Here it is shown how the pressure can be found at which the extinction coefficient at 193 nm of ZrHf2N2 (R3m) equals 1.80 to within 0.01. Each run is a calculation with PBEsol in VASP 6.6.1. For this question, the settings at which runs can be carried out are 0, 2.5, 5 and 10 GPa, and no others.

First, the calculation is run at 0 GPa, giving 1.89. A value that is too high was found at the first setting, which lies at the edge of the available range. All remaining candidates are on one side of it. 5 GPa is therefore chosen, and the result is 1.84. A straight line through the last two runs reaches the target at about 9.0 GPa. The nearest setting available is 10 GPa, where 1.80 is obtained. This is within the tolerance, so the search is complete.